We want the biaxial strain in the (001) plane at which Na3ScF6 (P2_1/c) has a strain normal to the plane of -1.334 %. A deviation of up to 0.200 % is acceptable. The calculations use PBEsol in VASP. The calculations are limited to the settings -2, -1, +1 and +2 %.

We begin at -2 %. The result is 1.895 %. We have a value that is too high. It is known that a crystal that is stretched in a plane usually gets thinner across it. That points the search toward -1 %. With -1 % we obtain 0.871 %. A straight line through the last two runs reaches the target at about +1.2 %. The nearest available setting is +1 %. It gives -0.763 %. The linear estimate is +1.7 %. Of the available settings, +2 % is nearest. It yields -1.424 %. The value matches the target within the tolerance. The search is complete after four runs.

The next table summarizes the runs described so far. They are listed in the order in which they were carried out.

```
strain (%)  normal strain (%)
-2                      1.895
-1                      0.871
1                      -0.763
2                      -1.424
```